**Finding the strain along [001] under uniaxial stress that gives Al3Ga2InP6 (Cm) a chosen transverse strain**

The question is which strain along [001] under uniaxial stress brings the transverse strain of Al3Ga2InP6 (Cm) to -0.28 %, within 0.06 %. Calculations with SevenNet-l3i5 in SevenNet 0.13.0 answer it. The set of possible settings is limited to -1.6, -0.8, +0.8 and +1.6 %.

First setting: -1.6 %. Result: 0.56 %. The value so far is too high. It is known that a crystal that is stretched in one direction usually shrinks across it. This points to -0.8 %. The run there gave 0.28 %.

A straight line through the last two results points to roughly +0.80 %. The next run uses +0.8 %, the nearest setting. It yields -0.28 %. The value falls inside the tolerance. The search took three runs in all.